For TiRh (P4/mmm), we vary the strain along [001] under uniaxial stress and calculate the volume per atom with TM in VASP until it meets 14.642 Å³, within 0.003 Å³. For this question, the workflow performs runs at -3, -1.5, 0, +1.5 and +3 % and at no intermediate setting.

Starting at 0 %, the calculation gives 14.691 Å³. The value so far is too high. Since stretching a crystal usually gives it more volume, the search moves to −1.5 %, which gives 14.649 Å³.

Continuing in the same direction, we run at −3 %, which returns 14.632 Å³. Both neighbouring settings, −3 % and −1.5 %, miss the tolerance, although their results lie on either side of the target of 14.642 Å³. Of the two, −1.5 % is closer, with 14.649 Å³. A linear estimate puts the target at about −2.1 %.